# Finding a crystal of the required minimum direct gap among crystals that contain boron

Which of these 13 crystals that contain boron comes to a minimum direct gap of 0.79 eV within 0.10 eV? Candidates are taken one at a time, with HSE06 calculations in the unnamed plane-wave code. The crystal structures had been relaxed beforehand with rVV10.

Below, for each candidate, is its mean atomic mass, which is known beforehand.

| candidate | structure | mean atomic mass (u) |
|---|---|---|
| AlBP2 | P-6m2 | 24.93 |
| AlBN2 | Amm2 | 16.45 |
| BP | Fmm2 | 20.89 |
| GaBP2 | P-6m2 | 35.62 |
| AlB2N3 | R32 | 15.10 |
| AlGa2BN4 | Cm | 29.16 |
| GaInBN3 | Amm2 | 39.56 |
| AlBN2 | C2/m | 16.45 |
| ScB3N4 | Amm2 | 16.68 |
| AlB3P4 | Amm2 | 22.91 |
| BSbN2 | C2/m | 40.15 |
| InBN2 | C2/m | 38.41 |
| InB3N4 | Amm2 | 25.41 |

Among crystals that contain boron, a higher mean atomic mass has mostly gone with a smaller minimum direct gap in earlier results. The search uses this as a guide.

The first candidate is AlB2N3, and its minimum direct gap comes out as 3.48 eV. As the result is above the target, the next candidate should have a higher mean atomic mass. GaBP2, at 35.62 u, comes out at 0.85 eV. This is the crystal we were looking for, so the search stops here.